**Search among crystals of space group R-3m for a crystal with a given mean nearest-neighbour distance**

Among 9 crystals of space group R-3m, a crystal with a mean nearest-neighbour distance of 2.229 Å, within 0.050 Å, was sought. Candidates were calculated one after another using PET-OMat-S in UPET. The table below gives the known mean atomic mass of each candidate.

| candidate | mean atomic mass (u) |
|---|---|
| LaCu2Si | 73.5 |
| Li3NbFe3O8 | 27.3 |
| Ge2Pb3Te5 | 140.5 |
| Na4HgAs2 | 63.2 |
| Sc2Ga2InN5 | 41.4 |
| Ta2W3 | 182.7 |
| Sr10As5Br4Cl | 80.3 |
| Ca3LiMgB3N6 | 19.1 |
| Al4C3 | 20.6 |

The choice was guided by earlier results for crystals of space group R-3m: in most of them, a higher mean atomic mass came with a larger mean nearest-neighbour distance.

The first calculation, for Na4HgAs2, gave 2.810 Å. The value was too high. The search moved to a lower mean atomic mass with Ca3LiMgB3N6 (19.1 u), which gave 1.732 Å. The last two results, joined by a straight line, suggested a mean atomic mass of about 39.4 u. The next run was therefore for Sc2Ga2InN5, at 41.4 u, and gave 2.220 Å. Its result lay close enough to the target of 2.229 Å, so this was the crystal that was looked for.